The question is at which strain along [0001] under uniaxial stress the band gap of GaSb (wurtzite) reaches 0.224 eV, within 0.003 eV. Calculations with r2SCAN in GPAW are used to answer it. All calculations start from structures that had been relaxed with PBE. Runs can be carried out at -1.5, -1, -0.5 and 0 %, and at no other setting.

Starting at 0 %, the calculation returns 0.145 eV.
The opening run, at an outermost setting, returned a value below the target. All remaining candidates lie on one side of it. The search continues with -1 %, which gives 0.224 eV.
This meets the target of 0.224 eV within the tolerance. Two runs were needed in total.